The search covers 14 crystals that contain silicon and looks for a band gap of 1.55 eV, allowing 0.20 eV. Candidates are calculated singly with HSE06, using the unnamed plane-wave code. Before these calculations, the crystal structures had been relaxed with a different method, PBEsol. The mean atomic mass of every candidate is already known and is listed in the table below.

```
candidate,structure,mean atomic mass (u)
HfNiSi,half-Heusler,88.4
Hf3SiN4,Pm-3m,77.4
Si5SnC6,Pm,27.6
SnSiO4,F-43m,35.1
TiNiSi,half-Heusler,44.9
Fe6SiGeB,P-6,49.6
Si5Ge3,Cm,44.8
SiGeSnCO8,Imm2,30.0
FeSi,P2_13,42.0
SnSiO4,Cmmm,35.1
MgSiO3,Pnma,20.1
Mn3Si,P6_3/mmc,48.2
ZnSiN2,R3m,30.4
Li2CdCo6Si3,Cmmm,47.0
```

Since, among crystals that contain silicon, the band gap has mostly been smaller where the mean atomic mass is higher, the workflow takes this into account when choosing the next candidate. The first candidate is Li2CdCo6Si3, whose band gap comes out as 0.00 eV. The result falls short of the target, so the search moves to SnSiO4 (F-43m), whose mean atomic mass of 35.1 u is lower. It gives 4.85 eV. A straight line through the last two results puts the target at a mean atomic mass of about 43.2 u. Of the remaining candidates, FeSi comes closest with 42.0 u, and it gives 1.46 eV. Since the result lies within the tolerance around the target of 1.55 eV, this crystal is the one sought, and the search is complete.